## Search over biaxial strain in the (001) plane for a target in-plane stress of Zr2HfSnS8 (C2/m)

This section determines the biaxial strain in the (001) plane for which Zr2HfSnS8 (C2/m) has an in-plane stress of 2.3 GPa, with a tolerance of 0.3 GPa. The calculations were done with GPAW 26.7.0 at the PBE level. Calculations are available only at the following settings: -3, -1.5, +1.5 and +3 %.

A first calculation at +1.5 % yields 1.3 GPa.

The current result is too low. Since more stretching needs more tensile stress, the next run uses +3 %, on the side this indicates. It gives 2.5 GPa. The deviation from the target is within the tolerance, which ends the search.